We want the share of Zn replaced by Cd that brings the volume per atom of ZnO (wurtzite) to 11.681 Å³. A deviation of up to 0.200 Å³ is accepted. The runs use B1WC, in VASP. We can only run the calculations at 0, 33.3, 50, 83.3 and 100 %.

We start at 83.3 %. The result is 15.231 Å³. That is too high. A second point is needed to see the trend. At 100 % the value is 16.058 Å³. Fit a straight line to the last two points. It meets the target at about 12 %. So the next run is at 0 %, the nearest setting, and gives 11.698 Å³. The target is met, so the search finishes.

The runs above are summarised in the table that follows, in the order in which they were made.

```json
[
  {"share replaced (%)": 83.3, "volume per atom (Å³)": 15.231},
  {"share replaced (%)": 100, "volume per atom (Å³)": 16.058},
  {"share replaced (%)": 0, "volume per atom (Å³)": 11.698}
]
```